The workflow varies the strain along [100] under uniaxial stress for Si3Ge (C2/m). It stops when the calculated transverse strain is within 0.030 % of 0.341 %. All runs use Tersoff in LAMMPS 22 Jul 2025. The available settings are limited to -1.5, -0.75, +0.75 and +1.5 %.

The search starts at +1.5 %. The result is -0.306 %. The value so far is too low. Since a crystal that is stretched in one direction usually shrinks across it, the next setting is taken from the side this points to. That setting is +0.75 %. It gives -0.155 %.

A straight line through the last two runs reaches the target at about -1.71 %. The nearest available setting is -1.5 %. The run at -1.5 % gives 0.320 %. The result matches the target of 0.341 % within the tolerance. No further runs are needed.